Task: find the pressure at which the Young's modulus of ZrNi2Si2 (I4/mmm) reaches 228.1 GPa, within 1.0 GPa. Each trial is a PBEsol calculation in VASP 6.6.1. You may choose from 0, 2.5, 5 and 7.5 GPa, and no other settings are possible.

The first run, at 5 GPa, gives 246.8 GPa. This is too high, and a single run does not show which way to go, so a second run is made at 2.5 GPa. It gives 237.6 GPa. Taking a straight line through the last two points, the target falls at about -0.1 GPa. Running at the nearest setting, 0 GPa, gives 228.3 GPa. With this, the result is within the tolerance and we stop after three runs.